**Tuning the density of Zn2Al3 (C2/m) by biaxial strain in the (100) plane**

At what biaxial strain in the (100) plane is the density of Zn2Al3 (C2/m) equal to 4.49 g/cm³, within 0.01 g/cm³? PBEsol calculations in VASP 6.6.1 give the answer. The available settings are -1, 0, +1 and +2 %, and no others can be run.

At 0 % the result is 4.53 g/cm³. So far the result is too high. Because stretching a crystal usually lowers its density, the search moves to +2 %, which gives 4.45 g/cm³. A straight line through the last two runs reaches the target at about +1.0 %. The nearest available setting is +1 %, which gives 4.49 g/cm³. This is within the tolerance of the target, so the search ends.